## Locating the strain along [111] under uniaxial stress at which HfW2 (cubic Laves) reaches a target density

At which strain along [111] under uniaxial stress does the density of HfW2 (cubic Laves) reach 16.85 g/cm³, within 0.01 g/cm³? This is answered with PET-OMAD-S calculations in UPET. The available settings are limited to -1, -0.5, 0, +0.5 and +1 %.

Run 1 at 0 % yields 16.88 g/cm³.

The last result was too high. Given that stretching a crystal usually lowers its density, +1 % is chosen next. It yields 16.82 g/cm³.

A straight line through the last two runs reaches the target at about +0.50 %. The nearest available setting, +0.5 %, gives 16.85 g/cm³.

This is within tolerance. The search ends.